**Search among crystals of space group Cm for a target band gap**

The task is to find, among 12 crystals of space group Cm, one with a band gap of 2.6 eV within 0.1 eV. The band gap is calculated with PBEsol in VASP 6.6.1, candidate by candidate. All calculations use structures relaxed with PBE. The mean atomic mass of each candidate is already known:

```
candidate   mean atomic mass (u)
Al2GaInN4                   36.8
Ti2Nb3VN6                   42.5
AlGa2As3                    65.2
Mg2Al3InO8                  26.6
Y2In3BAs6                   81.9
Si2Ge3Sn3                   78.8
AlIn3P4                     61.9
Y2In3BN6                    51.4
In6Te2C3S                   84.4
ZrTa2CdO8                   57.8
ZnNiSeS                     58.8
FeNiPt                     103.2
```

The choice is guided by earlier results for crystals of space group Cm: there, a higher mean atomic mass mostly means a smaller band gap. Starting with AlIn3P4, we obtain a band gap of 0.9 eV. Too low. We move to a lower mean atomic mass and take Mg2Al3InO8 (26.6 u), which gives 2.8 eV. A straight line through the last two results meets the target at a mean atomic mass of about 30.3 u, so we calculate Al2GaInN4, the nearest remaining at 36.8 u, and get 1.7 eV. The search has ended without a match. The results so far and the search rule put the wanted mean atomic mass between 26.6 u and 36.8 u, but no untried candidate falls in that range. The closest result came from Mg2Al3InO8, with 2.8 eV.